### Finding the strain along [110] under uniaxial stress that gives Mn2FeNi (P4/mmm) a chosen mean nearest-neighbour distance

The question is which strain along [110] under uniaxial stress brings the mean nearest-neighbour distance of Mn2FeNi (P4/mmm) to 2.4588 Å, within 0.0010 Å. Runs with PBE in VASP are used to find it. Each calculation must use one of the settings -2.25, -1.5, -0.75 and 0 %. Settings outside this list are not available.

The search begins at 0 %, which gives 2.4743 Å. It is known that stretching a crystal usually moves its atoms apart. With the current value too high, this fixes the side on which the next setting lies. The run at -1.5 % gave 2.4584 Å. This result lies within the tolerance, so the search ends here. An interpolation between the runs places the exact value of 2.4588 Å at about -1.462 %.